Searching crystals of space group R-3m for a target volume per atom

The target is a volume per atom of 32.8 Å³, within 0.9 Å³, and the candidates are 12 crystals of space group R-3m. Calculations with PBE in VASP 6.6.1 are run for one candidate after another.

The candidates are listed below together with their mean atomic mass, which does not need to be calculated.

| candidate | mean atomic mass (u) |
|---|---|
| NbSnSb3 | 115.38 |
| NaH3 | 6.50 |
| Rb2ZrH4 | 38.03 |
| Mn2SbN3 | 45.61 |
| GaBiO2 | 77.68 |
| ZrV | 71.08 |
| KZn2 | 56.62 |
| TiNb2Te4 | 106.30 |
| InSe | 96.90 |
| NaI | 74.95 |
| RbH2 | 29.16 |
| Al2BN3 | 17.80 |

Previous results for crystals of space group R-3m point to a common trend, in which candidates with a higher mean atomic mass mostly have a larger volume per atom. This trend is used to pick the next candidate.

The first crystal to be calculated is NbSnSb3, and the result is 34.5 Å³.

To bring the value down, the next candidate should have a lower mean atomic mass. The choice is TiNb2Te4, at 106.30 u, which gives 32.6 Å³.

The search is complete after two runs, because this crystal matches the target within the tolerance.